This section looks for the strain along [100] under uniaxial stress at which Ba3ZrTi2O9 (Amm2) has a minimum direct gap of 2.83 eV. A deviation of 0.02 eV is allowed. The calculations use PBE in CP2K 2026.2. Runs are possible only at the following settings: -3, -2, -1 and 0 %.

I started at 0 %. This gives 2.62 eV.

The first result, taken at the outermost setting, was under the target. The search can only move one way from there, so -1 % followed, giving 2.72 eV.

The last two runs define a straight line. This line reaches the target at roughly -2.1 %. The run at the nearest setting, -2 %, gives 2.84 eV.

The target of 2.83 eV is met within the tolerance. The search took three runs.

Here are all the runs in the order they were carried out.

```
strain (%)	minimum direct gap (eV)
0	2.62
-1	2.72
-2	2.84
```